For Ta (bcc), the isotropic strain is sought at which the volume per atom equals 19.57 Å³ within a tolerance of 0.06 Å³. The calculations use r2SCAN in the unnamed code. At settings other than 0, +0.5, +1, +1.5, +2, +2.5 and +3 %, no runs could be done.

Starting at +2.5 %, one obtains 19.46 Å³. It is known that a stretched lattice has more volume per atom. With the current value too low, the search therefore moves to +3 %, where the result is 19.74 Å³. The search ends without a setting that satisfies the tolerance. The results for +2.5 % and +3 %, which are neighbours in the available range, enclose the target of 19.57 Å³. The closer one belongs to +2.5 % and equals 19.46 Å³. The linear estimate for the target is +2.70 %.